**TiTaRu2 (P4/mmm): the strain along [001] under uniaxial stress that gives the wanted transverse strain**

Calculations with PBEsol in VASP are used to find the strain along [001] under uniaxial stress at which TiTaRu2 (P4/mmm) has a transverse strain of 0.471 %, to within 0.040 %. No settings other than -1, -0.5, +0.5 and +1 % were considered in the runs.

Starting at +1 %, a value of −0.378 % is obtained.
The result is too low, and a crystal that is stretched in one direction usually shrinks across it. The next setting is therefore +0.5 %, for which −0.201 % is obtained.
The target is estimated at about −1.40 % by a straight line through the last two points. A run at −1 %, the nearest available setting, gives 0.474 %.
The target is thus met within the tolerance after three runs.

For reference, the runs are collected below in chronological order.

```
strain (%)  transverse strain (%)
1                          −0.378
0.5                        −0.201
−1                          0.474
```